Selecting among crystals of space group P3m1 that contain nitrogen by shear modulus

Goal: a shear modulus of 72 GPa, within 3 GPa, among 11 crystals of space group P3m1 that contain nitrogen. Candidates are run singly with PBEsol in VASP 6.6.1.

The formation energy of each candidate is known from earlier calculations and is listed below.

```
candidate,formation energy (eV/atom)
ZnSiN2,-0.61
Al2InN3,-0.91
Al2GaIn3N6,-0.52
InBAsN,-0.10
YScInN3,-1.24
Al3AsN2,-0.78
GaInN2,-0.25
Al2GaBN4,-1.00
AlSb2P2N,0.20
Ta2NbCN2,-1.02
Ga2InN3,-0.35
```

Among crystals of space group P3m1 that contain nitrogen, a higher formation energy has mostly gone with a lower shear modulus in earlier results. The search uses this to choose candidates. Starting with Al2GaBN4, the calculated shear modulus is 87 GPa. The result is above target. Next is Al2InN3, with a higher formation energy of −0.91 eV/atom, giving 85 GPa. Linear estimate: formation energy near −0.33 eV/atom. The nearest remaining candidate, Ga2InN3 at −0.35 eV/atom, gives 80 GPa. InBAsN follows, chosen for its higher formation energy of −0.10 eV/atom. Result: 65 GPa. A straight line through the last two results puts the target at a formation energy of about −0.22 eV/atom. Closest among those left is GaInN2 (−0.25 eV/atom), which gives 71 GPa. The target is met within the tolerance, and this crystal ends the search.